The question is at which strain along [010] under uniaxial stress the volume per atom of Sc2GeTe3Se (Imm2) reaches 28.6 Å³, within 0.1 Å³. We answer it with PBE calculations in CP2K. Keep in mind that calculations are possible at -1.6, -0.8, 0, +0.8 and +1.6 % and at no other settings.

We start at 0 % and obtain 28.2 Å³. Known from physics: stretching a crystal usually gives it more volume. With the current value too low, the search moves to +1.6 % and obtains 28.6 Å³. The target is reached within the tolerance after two runs, and the search is complete.